In this example we wanted to know at which biaxial strain in the (001) plane the strain normal to the plane of BP (zinc blende) reached −0.518 %, within 0.100 %. We answered this with PET-OMat-S calculations in UPET 0.3.1. We could only run calculations at -2.4, -1.2, +1.2 and +2.4 %, so we limited the search to these settings.

As a starting point we chose +2.4 %. The result was −1.066 %. At this point the value was too low. We knew that a crystal that is stretched in a plane usually gets thinner across it, so we chose +1.2 % as the next setting, on the side that this pointed to. It gave −0.545 %. The value lay within the tolerance, and the search was complete after two runs.